Finding a crystal with a chosen formation energy among crystals that contain tantalum

We want to find, among 12 crystals that contain tantalum, a crystal with a formation energy of −0.39 eV/atom, allowing 0.05 eV/atom either way. The formation energy is calculated one candidate after another with PET-MAD-S 1.6 in UPET 0.3.1.

Each candidate is listed below together with its mean atomic mass, which is known beforehand.

```
candidate	mean atomic mass (u)
HfTa3C4 (P4/mmm)	96
TaW (Imma)	182
TaC (zinc blende)	96
TaW2 (I4/mmm)	183
Sc2TaBiN4 (P-6m2)	67
HfTa3Si2Ge2 (Pm)	115
ScTaC2 (P6_3/mmc)	62
TaNb2N3 (R32)	68
TaNbMoP3 (P3m1)	77
Ta2CS (P6_3/mmc)	101
ZrTi2Ta2N5 (R3m)	62
HfTa5C6 (P-3m1)	96
```

Among crystals that contain tantalum, earlier results show that a higher mean atomic mass mostly goes with a higher formation energy. This trend helps us decide which candidate to try next.

1. We start with TaNb2N3, for which the calculation gives −1.37 eV/atom.
2. The value lies below the target, so the next candidate should have a higher mean atomic mass. We take TaW, with 182 u, and obtain −0.08 eV/atom.
3. This is too high, so we turn to a crystal with a lower mean atomic mass: HfTa3Si2Ge2, whose mean atomic mass is 115 u. It gives −0.40 eV/atom.

This crystal is therefore the one we were looking for.